Searching among point defects in crystals that contain gallium for a crystal with a set maximum gap near the Fermi level

The task is to find, among 10 point defects in crystals that contain gallium, one with a maximum gap near the Fermi level of 1.97 eV to within 0.07 eV. I run PBE in Quantum ESPRESSO 7.5 for one candidate after another.

For each candidate, the distance to the site's neighbours from earlier calculations is:

```
candidate   crystal structure                      defect  mean distance to neighbours (Å)
GaP                  wurtzite                      25% Cd                            2.555
Al3GaP2N2                  Pm  Sb-doped, cell of 32 atoms                            2.542
Zn2Al3GaO8               R-3m  Cu-doped, cell of 28 atoms                            1.989
AlGaIn2O6                  R3  Hg-doped, cell of 40 atoms                            2.286
GaN               zinc blende  Hg-doped, cell of 32 atoms                            2.235
Ga3InP4                 P-43m                    12.5% Si                            2.446
Ti2GaCuO6                  R3  Hg-doped, cell of 40 atoms                            2.336
AlGa2N3                    R3                     8.33% S                            2.317
Ga2O3                    C2/m                      25% Ge                            1.912
Sc3GaN4                  Pmm2  Cd-doped, cell of 32 atoms                            2.333
```

For point defects in crystals that contain gallium, earlier results link a larger distance to the site's neighbours to a lower value of maximum gap near the Fermi level in most cases. I pick candidates with this in mind.

The first candidate is Sb-doped Al3GaP2N2, with a maximum gap near the Fermi level of 0.22 eV.

The result is below the target. Next is Cu-doped Zn2Al3GaO8, with a smaller distance to the site's neighbours of 1.989 Å, which gives 2.31 eV.

That is too high, so I take a crystal with a larger distance to the site's neighbours next: Hg-doped GaN, whose distance to the site's neighbours is 2.235 Å. It gives 1.12 eV.

I did not find a suitable crystal. Based on the results and the guiding rule, the target of 1.97 eV calls for a distance to the site's neighbours between 1.989 Å and 2.235 Å, and the candidates not yet computed all lie outside that range. Over three runs, the closest result was for Cu-doped Zn2Al3GaO8, with 2.31 eV.